The question for SrCaZr2O6 (Imm2) is at which pressure its volume per atom reaches 12.1 Å³, within 0.1 Å³. We are answering it with LDA calculations in VASP 6.6.1. For now, the set of settings we can run is limited to 0, 5, 10, 15 and 20 GPa.

First up is the run at 0 GPa, which gives 13.0 Å³. So far the result is too high. Since pressure lowers the volume per atom, we moved to 5 GPa next, and that gave 12.7 Å³. A straight line through the last two runs reaches the target at about 15.0 GPa. The nearest setting we can use is 15 GPa, which gives 12.1 Å³. We are now within the tolerance of the target, so no further runs are needed. In total the search took three runs.